To find the biaxial strain in the (100) plane at which the minimum direct gap of AlIn2N3 (Cmc2_1) is 0.374 eV, within 0.010 eV, I ran a series of calculations with PBEsol in Quantum ESPRESSO 7.5. Runs are possible only at 0, +0.75, +1.5 and +2.25 %, so that is the set of settings to choose from.

The first setting was 0 %, with a result of 0.659 eV.
Since the starting run sat at the extreme end of the range and its result was already too high, the search could only move the other way. I tried +0.75 % next and got 0.566 eV.
A linear estimate from the last two runs gives roughly +2.30 %, and since +2.25 % is the nearest available setting, I ran that and obtained 0.374 eV.
Since this lies within the tolerance, the search was complete after three runs.